The pressure giving a change in volume per atom of -2.5 % ± 0.2 % for NaLaSn2O6 (Fm-3m) is sought. Runs are made with LDA in VASP 6.6.1. The available settings are limited to 2.5, 5, 7.5 and 10 GPa.

The search begins at 2.5 GPa, which gives -1.3 %. Since the first run, at the outermost setting, came out too high, the search is confined to the settings on one side of it. The next run, at 7.5 GPa, gave -3.7 %. The last two runs, joined by a straight line, put the target near 5.0 GPa. At 5 GPa, the nearest available setting, -2.6 % is obtained. This meets the target of -2.5 % within the tolerance. No further runs were made.

The runs are summarised in the following table, in order of execution.

| pressure (GPa) | change in volume (%) |
|---|---|
| 2.5 | -1.3 |
| 7.5 | -3.7 |
| 5 | -2.6 |